This entry records a search among 11 crystals of four elements for one with a minimum direct gap of 1.6 eV, within 0.2 eV. Candidates are calculated one after another with PBE, using VASP. Previously calculated values of the mean nearest-neighbour distance are as follows for each candidate.

```json
[
  {"candidate": "GeSn4Te4Se", "structure": "R3m", "mean nearest-neighbour distance (Å)": 3.00},
  {"candidate": "Zr2NiPtSn2", "structure": "R3m", "mean nearest-neighbour distance (Å)": 2.68},
  {"candidate": "LuScAl2O6", "structure": "R3", "mean nearest-neighbour distance (Å)": 1.95},
  {"candidate": "Sc2PbB2S7", "structure": "R32", "mean nearest-neighbour distance (Å)": 2.05},
  {"candidate": "YTi2AgO6", "structure": "I-42m", "mean nearest-neighbour distance (Å)": 2.06},
  {"candidate": "MgZn2SnO4", "structure": "P3m1", "mean nearest-neighbour distance (Å)": 2.04},
  {"candidate": "Ti2SnPb3O9", "structure": "Cm", "mean nearest-neighbour distance (Å)": 2.02},
  {"candidate": "BaHgPbSe3", "structure": "P-6", "mean nearest-neighbour distance (Å)": 2.94},
  {"candidate": "Sr2HfTiO6", "structure": "P4/mcc", "mean nearest-neighbour distance (Å)": 2.13},
  {"candidate": "LiMgAlF6", "structure": "P-31c", "mean nearest-neighbour distance (Å)": 1.88},
  {"candidate": "YSc2Al2N5", "structure": "C2/m", "mean nearest-neighbour distance (Å)": 2.14}
]
```

Earlier results for crystals of four elements show that those with a larger mean nearest-neighbour distance mostly have a smaller minimum direct gap, which guides the choice of candidate.

BaHgPbSe3 is tried first and gives 1.1 eV.

The result falls short of the target, so a crystal with a smaller mean nearest-neighbour distance is needed. Zr2NiPtSn2, with 2.68 Å, gives 1.0 eV.

Against expectation, the value for Zr2NiPtSn2 is further from the target, so the mean nearest-neighbour distance is only part of the picture. As the result is too low, the search moves to a smaller mean nearest-neighbour distance, choosing YSc2Al2N5 (2.14 Å). This gives 1.5 eV.

The search is complete after three runs, as this is the crystal sought.